We search for the strain along [001] under uniaxial stress that brings the density of WMoSe4 (Pmmn) to 8.828 g/cm³ within 0.010 g/cm³, using GFN1-xTB in tblite. The available runs cover -4.5, -3, -1.5 and 0 % and no settings in between.

We start at 0 % and obtain 8.528 g/cm³. The current result is too low, and stretching a crystal usually lowers its density. The search therefore tries −1.5 % next and obtains 8.624 g/cm³. A straight line through the last two runs reaches the target at about −4.7 %. The nearest available setting is −4.5 %, which gives 8.822 g/cm³. The result lies within the tolerance, which ends the search after three runs.